We ask at which biaxial strain in the (001) plane the strain normal to the plane of GeSn (zinc blende) reaches -3.241 %, within 0.300 %. We answer this with PET-OMAD-S calculations in UPET. Calculations are available only at -3, -1.5, +1.5 and +3 %.

The initial setting is -3 %. It yields 3.110 %. The result to date is too high. The next step follows from the fact that a crystal that is stretched in a plane usually gets thinner across it. Setting -1.5 % gives 1.512 %. A linear estimate from the last two runs points to about +3.0 %. We run the closest available setting, +3 %. This yields -3.209 %. The target, -3.241 %, is thus met within the tolerance. In total the search took three runs.